To locate the biaxial strain in the (001) plane that brings the density of AlCuSe2 (I-42d) to 4.89 g/cm³ (tolerance 0.01 g/cm³), we carried out a series of PET-OMAD-S calculations with UPET. Calculations are available only at the following settings: -1.5, 0, +1.5 and +3 %.

The first run, at 0 %, gives 4.84 g/cm³.

It is known that stretching a crystal usually lowers its density. As the value so far was too low, the search moved to -1.5 %, where the result was 4.90 g/cm³.

With the target of 4.89 g/cm³ reproduced within the tolerance, the search is complete.